# Screening of crystals with the zinc-blende structure by shear modulus

A search was made among 11 crystals with the zinc-blende structure for a shear modulus of 49.44 GPa, within 2.00 GPa, with each candidate calculated in turn using PET-OMat-S in UPET. Previously calculated values of the mean nearest-neighbour distance for the candidates were as follows.

```
candidate  mean nearest-neighbour distance (Å)
SiPb                                      2.73
AlSb                                      2.70
HgSe                                      2.72
GaBi                                      2.80
GaN                                       1.97
ScN                                       2.12
CuSe                                      2.38
NiSe                                      2.30
GaAs                                      2.49
CaTe                                      3.08
TiC                                       2.05
```

Among crystals with the zinc-blende structure, a larger mean nearest-neighbour distance had been found mostly to go with a lower shear modulus in earlier results. The search made use of this trend.

The first calculation, for GaN, yielded 105.95 GPa.

The value lay above the target, so the search moved to a larger mean nearest-neighbour distance. For AlSb, with 2.70 Å, the calculation gave 28.23 GPa.

By a linear estimate from the two latest results, the target corresponds to a mean nearest-neighbour distance of about 2.50 Å. The closest remaining candidate, GaAs at 2.49 Å, yielded 38.34 GPa.

A straight line through the last two results put the target at a mean nearest-neighbour distance of about 2.26 Å. Of the candidates left, NiSe came nearest, at 2.30 Å, and it gave 6.26 GPa.

For NiSe, the result moved in the wrong direction, so the mean nearest-neighbour distance alone did not determine the outcome. As the value fell short of the target, the next candidate was TiC, whose mean nearest-neighbour distance was smaller at 2.05 Å. The result was 50.42 GPa.

The crystal was therefore the one sought, and the search concluded.